Search among crystals of space group Cmmm that contain sulfur for a specified maximum zone-centre phonon frequency without LO shift

A maximum zone-centre phonon frequency without LO shift of 293.4 cm⁻¹, to within 8.0 cm⁻¹, is sought among 10 crystals of space group Cmmm that contain sulfur. One candidate at a time is calculated with PET-OMat-S in UPET.

In the following table, the mean nearest-neighbour distance known from earlier calculations is shown for each candidate.

```
candidate   mean nearest-neighbour distance (Å)
V2S5                                       2.27
SrCd2S3                                    2.64
RuSiS4                                     2.31
PtRuS4                                     2.35
Sr3HfSn2S9                                 2.64
CaCd2S3                                    2.61
TiNbS4                                     2.41
Pb4SeS3                                    3.01
Pb4TeSeS2                                  3.08
MnCrS4                                     2.31
```

In earlier results for crystals of space group Cmmm that contain sulfur, the mean nearest-neighbour distance and the maximum zone-centre phonon frequency without LO shift mostly change in opposite directions: a larger mean nearest-neighbour distance is accompanied by a lower maximum zone-centre phonon frequency without LO shift. The choice of candidates follows this trend.

The first crystal calculated is Pb4SeS3, with a maximum zone-centre phonon frequency without LO shift of 209.5 cm⁻¹. Too low a value calls for a smaller mean nearest-neighbour distance, and SrCd2S3, with 2.64 Å, is calculated next, yielding 289.7 cm⁻¹. This is the crystal that was sought, and the search ends after two runs.